# Finding the biaxial strain in the (10-10) plane at which MnNiP (P-62m) reaches a given density

The density of MnNiP (P-62m) should reach 7.00 g/cm³, within 0.01 g/cm³. The biaxial strain in the (10-10) plane needed for this is found from PET-OMat-S calculations in UPET 0.3.1. Calculations are available only at the following settings: 0, +0.8, +1.6 and +2.4 %.

The run at 0 % comes first and gives 7.07 g/cm³. The value so far is too high. Since stretching a crystal usually lowers its density, the next run uses +1.6 %, which gives 6.93 g/cm³. A straight line through the two latest runs gives about +0.80 %. Rounded to the nearest setting, +0.8 %, the run yields 7.00 g/cm³. The result meets the target of 7.00 g/cm³ within the tolerance, so no further run is needed. The search took three runs.